## The transverse speed of sound of crystals of two elements and the search for a specified value

Calculations with PET-OMAD-S, performed in UPET for one candidate at a time, are used to find which of 15 crystals of two elements has a transverse speed of sound of 3.75 km/s to within 0.20 km/s.

The candidates and their volume per atom, as known from earlier calculations, are given in the table below.

| candidate | volume per atom (Å³) |
|---|---|
| PdSi4 (Ccce) | 15.042 |
| TiO2 (I4_1/amd) | 11.295 |
| BaIn2 (P4/nmm) | 33.170 |
| MgB2 (P6/mmm) | 9.486 |
| Ta3Au (Pm-3n) | 17.335 |
| SiSe2 (Cc) | 26.790 |
| SiGe7 (Pmn2_1) | 22.350 |
| LiPt2 (cubic Laves) | 16.500 |
| PtIr (P4/mmm) | 14.532 |
| SnO2 (Pa-3) | 11.121 |
| TiN (rock salt) | 9.280 |
| Si11Ge (C2) | 20.227 |
| PdTe (zinc blende) | 26.620 |
| AgMo3 (Cu3Au type) | 15.366 |
| LiGa (Fd-3m) | 14.569 |

For crystals of two elements, earlier results indicate that the transverse speed of sound is mostly lower where the volume per atom is larger. This trend is used to choose the next candidate.

The first calculation, for LiGa, gives 2.44 km/s. This is too low, so a crystal with a smaller volume per atom is taken next. The choice is TiN, with a volume per atom of 9.280 Å³, and it gives 5.48 km/s. A straight line through the last two results puts the target at a volume per atom of about 12.290 Å³. Of the remaining candidates, TiO2 comes closest, at 11.295 Å³, and gives 3.72 km/s. It is thus the crystal that was sought, and the search ends here.